Wanted is the pressure at which the lattice parameter b of KNbCu2Se4 (Ama2) comes to 18.2215 Å, give or take 0.0600 Å. The answer comes from calculations with PET-OMat-S in UPET. The available settings are limited to 0, 1, 2 and 4 GPa.

The first run, at 0 GPa, gives 19.3474 Å. So far the value is too high. It is known that pressure usually shortens the lattice parameters. This points to 2 GPa as the next setting. The result is 18.6118 Å. The linear estimate from the last two runs is about 3.1 GPa. The next run uses the nearest available setting, 4 GPa, and gives 18.2269 Å. This is within the tolerance. The search ends.